Search over strain along [0001] under uniaxial stress for VAlC2 (P3m1). Target transverse strain: 0.42 % ± 0.04 %. Method PET-OMat-S, program UPET. The grid of settings is fixed at -2, -1, +1 and +2 %, so every run has to use one of these.

The starting run, at -1 %, yields 0.20 %. Current result: too low. Because a crystal that is stretched in one direction usually shrinks across it, -2 % is the setting to try next. The run gives 0.39 %. This result is close enough to 0.42 %, and the search ends.